This memo reports a search for the thickness of a film with (001) faces at which YN (rock salt) has an electron affinity of 2.44 eV, to within 0.04 eV. All runs use HSE06@PBE in GPAW. Structures used here had been relaxed beforehand with PBEsol. Only the following settings can be checked: 4.9, 7.3, 9.7 and 12.1 Å.

First, at 4.9 Å: 1.84 eV.
Run one was made at the end of the range and returned too low a value. That leaves settings on one side only. 7.3 Å comes next and gives 2.45 eV.
This lies within tolerance of the target of 2.44 eV, and the search ends after two runs.